The task is to identify which of 12 crystals that contain bismuth reaches a maximum zone-centre phonon frequency without LO shift of 157.94 cm⁻¹ within 10.00 cm⁻¹. Calculations with PBE+D3(BJ) in the unnamed code treat one candidate at a time. Earlier calculations provide the volume per atom for all candidates. These values are collected below.

```
candidate          volume per atom (Å³)
TaBiBr8 (P2/m)                   32.023
Bi3SbS6 (R-3m)                   25.036
Bi7Br3 (C2/m)                    33.105
Bi4Se3O3 (C2)                    22.670
BiSbS2I2 (Pmn2_1)                29.381
Cd2BiCl (R3m)                    34.238
LiBiBr2Cl2 (Cmmm)                28.297
Bi2Te3 (R-3m)                    33.647
YBiS2O (P4/nmm)                  21.070
Bi2Sb2Te3Se3 (Cm)                29.875
LaBiI2O2 (P4mm)                  25.079
LaBiTe2O (P4/nmm)                28.653
```

Among crystals that contain bismuth, a larger volume per atom mostly goes with a smaller value of maximum zone-centre phonon frequency without LO shift, according to earlier results. The search makes use of this.

Starting with Bi2Sb2Te3Se3, the maximum zone-centre phonon frequency without LO shift is found to be 172.52 cm⁻¹. Because the result is too high, TaBiBr8 is calculated next. Its volume per atom of 32.023 Å³ is larger, and it yields 245.94 cm⁻¹. The result for TaBiBr8 moved away from the target, against the rule of thumb, so the volume per atom does not account for everything. The search continues. To bring the value down, the next candidate is Cd2BiCl, with a larger volume per atom of 34.238 Å³. Its result is 153.89 cm⁻¹. This crystal matches the target 157.94 cm⁻¹, so the search stops here after three runs.